The search looks among 16 crystals that contain lead for one with a maximum zone-centre phonon frequency without LO shift of 538.47 cm⁻¹, within 30.00 cm⁻¹. Each candidate is calculated in turn with SevenNet-l3i5 in SevenNet 0.13.0. The table lists the candidates with their mean nearest-neighbour distance. The values come from earlier calculations.

| candidate | structure | mean nearest-neighbour distance (Å) |
|---|---|---|
| BaNb2PbO6 | P4/mmm | 2.23 |
| CaHf2PbO6 | Pmm2 | 2.13 |
| NbPb2SbO6 | Pmm2 | 2.07 |
| AuHgPb8 | C222 | 3.03 |
| BePbSeS | Pmm2 | 2.37 |
| CeAl2PbO6 | R32 | 2.02 |
| TiPbSeO2 | P4mm | 2.18 |
| Sn4PbSe5 | I4/mmm | 3.02 |
| ZrPb2O4 | I4/mmm | 2.19 |
| CaTi2PbO6 | Pmm2 | 1.97 |
| Zn3PbTe2Se2 | Pm | 2.60 |
| PbSb2O6 | R3 | 2.08 |
| SiGePb2O8 | I-4 | 1.82 |
| Li4Ti2SiPbO10 | P-4m2 | 1.85 |
| Au2PbSbP | Amm2 | 2.54 |
| Tl2CuPb2O6 | I4/mmm | 2.12 |

Among crystals that contain lead, a larger mean nearest-neighbour distance mostly goes with a lower maximum zone-centre phonon frequency without LO shift, according to earlier results. The search made use of this. The first candidate is Tl2CuPb2O6. Its maximum zone-centre phonon frequency without LO shift is 610.62 cm⁻¹. The result is too high. The next crystal, BaNb2PbO6, has a larger mean nearest-neighbour distance of 2.23 Å. It yields 534.82 cm⁻¹. This crystal is therefore the one sought.